## Finding a target Debye temperature among crystals of space group C2

Goal: a Debye temperature of 138 K, to within 20 K. The candidates are 14 crystals of space group C2. MACE-MPA-0+D3(BJ) calculations in MACE 0.3.16 are run for one at a time. Earlier calculations give the mean nearest-neighbour distance of each candidate. The table lists them.

```json
[
  {"candidate": "InAgTeS", "mean nearest-neighbour distance (Å)": 2.607},
  {"candidate": "LuYSi2O7", "mean nearest-neighbour distance (Å)": 1.743},
  {"candidate": "Na3LiNb4O12", "mean nearest-neighbour distance (Å)": 1.985},
  {"candidate": "Hf3Si3N8", "mean nearest-neighbour distance (Å)": 1.796},
  {"candidate": "Zr3Hf3Si2O16", "mean nearest-neighbour distance (Å)": 1.891},
  {"candidate": "ZnCdP2O7", "mean nearest-neighbour distance (Å)": 1.649},
  {"candidate": "LaAlSi2O7", "mean nearest-neighbour distance (Å)": 1.716},
  {"candidate": "HfSi2GeO8", "mean nearest-neighbour distance (Å)": 1.669},
  {"candidate": "YScHf2O7", "mean nearest-neighbour distance (Å)": 2.002},
  {"candidate": "TiSi2SnO8", "mean nearest-neighbour distance (Å)": 1.676},
  {"candidate": "SiGe3Sn2N8", "mean nearest-neighbour distance (Å)": 1.845},
  {"candidate": "Al3As2PO12", "mean nearest-neighbour distance (Å)": 1.666},
  {"candidate": "GeC2O6", "mean nearest-neighbour distance (Å)": 1.427},
  {"candidate": "AlGa5Sb4As2", "mean nearest-neighbour distance (Å)": 2.529}
]
```

For crystals of space group C2, earlier results help. When the mean nearest-neighbour distance is larger, the Debye temperature is mostly lower. The choice follows this trend. The search begins with ZnCdP2O7. It gives 460 K. Too high. We move to a larger mean nearest-neighbour distance and pick InAgTeS (2.607 Å). The result is 146 K. It meets the tolerance. This crystal is the answer, found after two runs.